Data on PbTiO3 (P4mm): biaxial strain in the (001) plane and the resulting minimum direct gap

At which biaxial strain in the (001) plane does the minimum direct gap of PbTiO3 (P4mm) come to 1.77 eV, within 0.02 eV? Calculations with PBEsol in VASP 6.6.1 are used to answer this. Calculations are available only at the following settings: 0, +0.8, +1.6 and +2.4 %.

At 0 %, the first run yields 2.19 eV. The first run was made at a setting at one end of the range, and its value was too high, so only settings on one side remain. The next run therefore uses +1.6 %, which gives 1.87 eV.

A linear estimate from the last two runs puts the target at about +2.10 %. The closest setting available is +2.4 %, and it gives 1.77 eV. As this falls within the tolerance, the search is complete.